I am looking for the biaxial strain in the (0001) plane at which the mean nearest-neighbour distance of Hf3CN2 (P6_322) comes to 2.293 Å (within 0.001 Å), using PBEsol in SIESTA. I can only run calculations at the following settings: 0, +0.8, +1.6 and +2.4 %.

At 0 % I get 2.274 Å.

The value so far was too low. Since stretching a crystal usually moves its atoms apart, I moved to +1.6 %, on the side this points to, and obtained 2.293 Å. This meets the target within the tolerance, so I concluded the search after two runs.